The density of Ba2ZrSnO6 (Fm-3m) is to be brought to 6.87 g/cm³, within 0.01 g/cm³. The required pressure is found by runs with PBEsol, done in VASP. The runs are limited to 0, 1.5, 3 and 4.5 GPa.

The starting point is 0 GPa. There, 6.74 g/cm³ is found.

The present value is too low. The side to search is set by a known relation: pressure raises the density. Accordingly 3 GPa is used. It yields 6.87 g/cm³. This is within the tolerance, and the search ends.